# Tuning the electron affinity of HfSn2Se5S (single layer) by biaxial strain in its plane

For HfSn2Se5S (single layer) I looked for the biaxial strain in its plane that gives an electron affinity of 5.66 eV, accepting a deviation of up to 0.01 eV. The calculations were done with LDA in GPAW 26.7.0 with local orbitals. All structures used here had already been relaxed with PBEsol. My runs are limited to -1.5, -0.75, 0, +0.75 and +1.5 %.

A first calculation at 0 % yields 5.73 eV.

The value is above the target. With only one point I cannot tell which way to move, so I ran a second calculation at -1.5 %, which gives 5.65 eV.

The result is within tolerance of the target, so no further runs are needed. Total: two runs.